## Searching crystals that contain copper for a wanted mean nearest-neighbour distance

Take 10 crystals that contain copper. We look for a mean nearest-neighbour distance of 1.8833 Å, with a tolerance of 0.0300 Å. We calculate one crystal after another with PET-OMAD-S in UPET 0.3.1.

The mean atomic mass is available for all candidates. Here are the values:

```
candidate  structure  mean atomic mass (u)
Cu3AgO2         R-3m                 55.08
CuAu2PS4         I-4                 77.09
AlNiCu          Imm2                 49.74
NaY2CuS4        Cmcm                 49.07
ZrCu2Sb2       P-3m1                 92.37
ZnCuS2        Pmc2_1                 48.26
Ga2CuIr      Heusler                 98.80
Cu2BiSb        P-6m2                114.46
BaCaCu2O4       Amm2                 46.06
ScInCu2O4       C2/m                 43.86
```

Earlier results give us a hint for crystals that contain copper. Those with a higher mean atomic mass mostly have a larger mean nearest-neighbour distance as well. We let this guide the choice. First up is BaCaCu2O4, which gives 2.0308 Å. Too high. We move to ScInCu2O4, whose mean atomic mass is lower at 43.86 u. That gives 1.8989 Å. This meets 1.8833 Å within the tolerance. So the search has found its crystal.